The question is which of 14 crystals that contain zirconium has an effective hole mass of 0.39 mₑ, within 0.07 mₑ. We calculate the effective hole mass one candidate at a time, with LAK in VASP. The crystal structures were relaxed beforehand with r2SCAN. Before choosing, we list the minimum direct gap of each candidate, which earlier calculations have already provided.

| candidate | minimum direct gap (eV) |
|---|---|
| ZrHfTi2O8 (C2/m) | 2.678 |
| ZrTiSn2O6 (P4mm) | 2.812 |
| ZrHfPb2O6 (P4mm) | 3.044 |
| Zr2HfS6 (P-3m1) | 0.749 |
| ZrTiO4 (R-3m) | 2.298 |
| Zr3HfSe8 (Amm2) | 0.928 |
| Zr3SiO8 (P2/m) | 3.334 |
| Zr3HfS8 (Amm2) | 1.470 |
| ZrHf2GeO8 (Cmmm) | 3.212 |
| NaLaZr2O6 (Pmma) | 4.353 |
| ZrHf3O8 (Immm) | 4.402 |
| ZrHf2TiO8 (Cmmm) | 3.180 |
| ZrSe2 (Pca2_1) | 1.267 |
| ZrTi3O8 (Immm) | 2.615 |

In earlier results for crystals that contain zirconium, the minimum direct gap and the effective hole mass mostly rise together: a larger minimum direct gap tends to come with a larger effective hole mass. This informs which candidate we take.

The search begins with ZrHf3O8, whose effective hole mass turns out to be 1.95 mₑ.

The result exceeds the target. Next comes ZrTiO4, with a smaller minimum direct gap of 2.298 eV, and it gives 0.74 mₑ.

A straight line through the last two results puts the target at a minimum direct gap of about 1.689 eV. Of the remaining candidates, Zr3HfS8 comes nearest (1.470 eV), and it gives 0.47 mₑ.

Treating the last two results as lying on a straight line, we expect the target near a minimum direct gap of 1.225 eV. We take ZrSe2, whose minimum direct gap of 1.267 eV is closest, and get 0.35 mₑ.

This is the crystal we were looking for, and the search ends here.